## Searching crystals of space group Fd-3m for a target effective hole mass

Among 11 crystals of space group Fd-3m, we want one whose effective hole mass is 1.581 mₑ, within 0.050 mₑ. The effective hole mass is calculated for each candidate in turn, with PBE in VASP. From earlier calculations, the candidates have the following values of minimum direct gap:

```
candidate,minimum direct gap (eV)
Ga2Ge2O7,0.84
Sn2Bi2O7,2.92
AgReS4,1.32
Sr2Ta2O7,1.64
Zr3N4,0.78
HfS2,0.67
Ba2Ta2O7,1.15
La2Ti2O7,2.81
Hf3N4,1.09
Ca2Ta2O7,2.31
Lu2Ge2O7,3.41
```

Among crystals of space group Fd-3m, those with a larger minimum direct gap mostly have a larger effective hole mass as well, judging by earlier results. That shapes which candidate we try.

First up is AgReS4, with an effective hole mass of 1.952 mₑ. Since the value is too high, we try Ga2Ge2O7, which has a smaller minimum direct gap of 0.84 eV. Result: 1.596 mₑ. This is the crystal we were looking for, so the search stops after two runs.